### Search over biaxial strain in the (001) plane for a prescribed strain normal to the plane in ZnHg3TeSe2S (Pm)

Calculations with Stillinger-Weber in LAMMPS 22 Jul 2025 were used to find the biaxial strain in the (001) plane that brings the strain normal to the plane of ZnHg3TeSe2S (Pm) to 1.933 % within 0.200 %. Within this data set, the setting takes the values -2, -1, +1 and +2 % only.

The initial calculation at +2 % yields -1.814 %.

The value obtained so far is too low, and a crystal that is stretched in a plane usually gets thinner across it. The search therefore moved to -1 %, where the result is 0.916 %.

Drawing a straight line through the last two points places the target at about -2.1 %. The run at -2 %, the nearest available setting, gives 1.847 %.

With this result inside the tolerance, the search is complete. It required three runs.